The question here is at which biaxial strain in the (111) plane the mean nearest-neighbour distance of AgCl (rock salt) reaches 2.805 Å, within 0.001 Å. Calculations with MACE-MPA-0 in MACE 0.3.16 answer it. Since the calculations can only be done at -3, -2, -1 and 0 %, the question really comes down to which of these settings gets closest.

A first run at 0 % gives 2.813 Å. The current result is too high, and stretching a crystal usually moves its atoms apart. Putting those two together, the next setting to try was -1 %. It gave 2.809 Å.

From the last two runs, a linear estimate gives about -2.0 %. Taking the nearest available setting, -2 %, the result is 2.805 Å. This is close enough to the target of 2.805 Å, and the search ends after three runs.

Here are the same runs again as a table, in the order they were done.

```
strain (%)  mean nearest-neighbour distance (Å)
0                                         2.813
-1                                        2.809
-2                                        2.805
```